## Matching a prescribed change in volume per atom within a set of antimony-doped crystals

Which of 12 antimony-doped crystals has a change in volume per atom of 1.9 %, within 0.1 %? We calculate change in volume per atom for one candidate at a time, at the PBE+D3(BJ) level with the unnamed plane-wave code. As a starting point, the table below gives the distance to the site's neighbours of each candidate from earlier calculations.

```
candidate,crystal structure,defect,mean distance to neighbours (Å)
GaInTeSe,R3m,"Sb-doped, cell of 28 atoms",2.63
Ga3In3Te4Se2,Cm,"Sb-doped, cell of 36 atoms",2.75
Ga4TeSe2S,P3m1,"Sb-doped, cell of 32 atoms",2.60
Mo4SeS7,P3m1,"Sb-doped, cell of 48 atoms",2.65
SnSeS,P3m1,"Sb-doped, −1.2% biaxial strain in the (0001) plane, cell of 27 atoms",2.92
NbMoSe2S2,P-6m2,"Sb-doped, cell of 24 atoms",2.94
Pt3Se4S2,P3m1,"Sb-doped, cell of 36 atoms",2.64
PtSnTe4,P2/m,"Sb-doped, cell of 24 atoms",3.00
MgZnH4O4,C2/m,"Sb-doped, cell of 40 atoms",2.37
GaIn7TeSe7,P3m1,"Sb-doped, cell of 64 atoms",2.78
Pt2Se3S,P3m1,"Sb-doped, cell of 36 atoms",2.63
Ge2Se3S,P3m1,"Sb-doped, cell of 24 atoms",2.54
```

The choice of candidates relies on a trend from earlier results for antimony-doped crystals: a larger distance to the site's neighbours mostly goes with a smaller change in volume per atom.

1. We begin with Sb-doped Ga3In3Te4Se2, obtaining -1.3 %.
2. Since the value is too low, Sb-doped Ge2Se3S is tried next, having a smaller distance to the site's neighbours of 2.54 Å. It yields 1.9 %.

The result matches the target of 1.9 %, so this crystal is the one sought.